# Choosing a crystal with a set minimum direct gap from a group of crystals that contain magnesium

The question was which of 10 crystals that contain magnesium would reach a minimum direct gap of 2.4 eV, to within 0.1 eV. To answer it, the minimum direct gap was calculated for one candidate after another with PBEsol, using ABINIT. The atomic positions and cell shapes came from an earlier relaxation with PBE.

The mean atomic mass of each candidate was already known and is listed in the following table.

| candidate | structure | mean atomic mass (u) |
|---|---|---|
| MgZn2Hg3S6 | P3m1 | 79.10 |
| MgSiP2 | I-42d | 28.58 |
| MgSe | P6_3mc | 51.64 |
| CsRbMg2Cl6 | P-6m2 | 47.97 |
| Mg3P2O8 | P2_1/c | 20.22 |
| MgS | P6_3mc | 28.18 |
| MgO | wurtzite | 20.15 |
| MgO | P6_3mc | 20.15 |
| MgTiO3 | R-3 | 24.03 |
| MgSnO3 | R-3 | 38.20 |

For crystals that contain magnesium, earlier results had shown that a higher mean atomic mass mostly went with a smaller minimum direct gap. The next candidate was chosen with this in mind.

The search began with MgZn2Hg3S6. Its minimum direct gap came out as 0.2 eV. Because the result was too low, the search turned to a lower mean atomic mass. CsRbMg2Cl6, with a mean atomic mass of 47.97 u, gave 4.8 eV. This was too high, so a crystal with a higher mean atomic mass was chosen next: MgSe, whose mean atomic mass was 51.64 u. It gave 2.4 eV. This matched the target of 2.4 eV, and the search was stopped.